An electron affinity of 5.26 eV, with a tolerance of 0.07 eV, is to be found among 11 single layers. Each candidate is calculated separately with revTPSS in VASP 6.6.1. Structural relaxation was done separately with PBE+D3(BJ), and the relaxed structures were used as input. Values of band gap known from earlier calculations are listed below for each candidate:

```
candidate	band gap (eV)
Zr2Se3S	0.5
Bi2Sb2Te3S3	0.8
MoSe2	1.6
SnO	2.5
MnBi2Te4	0.8
ZrHfS4	1.1
WMoS4	1.8
WSe2	1.7
InSe	1.8
GeSn2Se6	0.4
Ga3In3Te2Se4	1.6
```

Among single layers, electron affinity mostly falls as band gap rises according to earlier results. This trend was used to pick the next candidate.

The search begins with Bi2Sb2Te3S3. Its electron affinity comes out as 4.70 eV.

To bring the result up, GeSn2Se6 was tried, having a smaller band gap of 0.4 eV. It gives 5.46 eV.

Taking the last two results as a straight line, the target corresponds to a band gap of roughly 0.5 eV. Zr2Se3S (0.5 eV) is the nearest remaining candidate, and 5.29 eV is obtained for it.

This crystal is thus the one that was sought, found after three runs.